# Selecting a crystal from crystals that contain arsenic by its effective electron mass

An effective electron mass of 0.09 mₑ, within 0.01 mₑ, is the target. The 9 candidates are crystals that contain arsenic, and each is calculated individually with PBE in CP2K.

For each candidate, the minimum direct gap is available from earlier calculations. The table that follows gives these values.

| candidate | structure | minimum direct gap (eV) |
|---|---|---|
| AuAsO2 | R-3m | 1.61 |
| Al5AsP3N | Cm | 0.36 |
| SnAs2S4 | Pnma | 0.75 |
| AlInAs2 | Pmn2_1 | 0.35 |
| RuOsAs4 | P2/m | 0.71 |
| AlGa2As2P | Imm2 | 1.00 |
| Li3AsO4 | Pmn2_1 | 4.29 |
| RbCdGeAs2 | P-1 | 0.77 |
| Al2GaSbAs2 | Cm | 0.67 |

Earlier results for crystals that contain arsenic point to a relation between minimum direct gap and effective electron mass. A larger minimum direct gap mostly comes with a larger effective electron mass. The search is guided by this relation.

RuOsAs4 is calculated first. The result is 0.32 mₑ. Since the result is too high, AlInAs2 is chosen next for its smaller minimum direct gap of 0.35 eV. It yields 0.04 mₑ. A straight line through the last two results puts the target at a minimum direct gap of about 0.41 eV. Of the crystals left, Al5AsP3N comes nearest (0.36 eV) and gives 0.19 mₑ. The three runs did not yield a crystal that meets the target of 0.09 mₑ. On the basis of the results and the search rule, such a crystal would have a minimum direct gap between 0.35 eV and 0.36 eV. There is no remaining candidate in that range. The closest value obtained was 0.04 mₑ, for AlInAs2.